Screening crystals that contain gallium for a target bulk modulus

We look among 11 crystals that contain gallium for one with a bulk modulus of 41.33 GPa, within 6.00 GPa. The candidates are calculated one after the other with MACE-MPA-0, using MACE. Each candidate's formation energy, known from earlier work of this kind, is given in the table that follows.

| candidate | formation energy (eV/atom) |
|---|---|
| AlGa4As5 (R3m) | -0.3791 |
| Al2Ga2Sb3P (Amm2) | -0.2114 |
| AlGaIn2Se6 (P-6m2) | -0.4913 |
| Sc2AlGa (Cmmm) | -0.5147 |
| YGa2 (P6/mmm) | -0.6763 |
| Sc2GaN3 (P-3m1) | -1.3206 |
| AlGaIn2O4 (P-3m1) | -1.8552 |
| SrGaIn (Pnma) | -0.4667 |
| GaNi2As (Pmc2_1) | -0.3172 |
| AlGaBi2 (Cm) | 0.0376 |
| GaInPt4 (P-6m2) | -0.3949 |

The choice is guided by earlier results for crystals that contain gallium, in which those with a higher formation energy mostly have a lower bulk modulus.

Starting with GaInPt4, we obtain a bulk modulus of 188.38 GPa. As the result lies above the target, the next choice is AlGaBi2, with a higher formation energy of 0.0376 eV/atom. It gives 44.32 GPa. This crystal is therefore the one we were looking for, and no further candidates need checking.